Goal: a volume per atom of 13.92 Å³ for TiAl3CuPt (Amm2), within 0.05 Å³, by adjusting the pressure. Calculations: PBEsol, VASP 6.6.1. I have 0, 1.5, 3 and 6 GPa to choose from when setting up runs, and nothing in between.

The first run, at 0 GPa, gives 14.35 Å³. The result so far is too high. Since pressure lowers the volume per atom, I moved to 3 GPa, which gives 14.07 Å³.

From a linear estimate over the last two runs, the target should be near 4.6 GPa. The nearest setting I can use is 6 GPa: 13.82 Å³. Between 3 GPa and 6 GPa there is no further setting to try, and neither result is close enough to 13.92 Å³. The nearer of the two is 6 GPa, at 13.82 Å³. If the result changed linearly between them, the target would be reached near 4.8 GPa.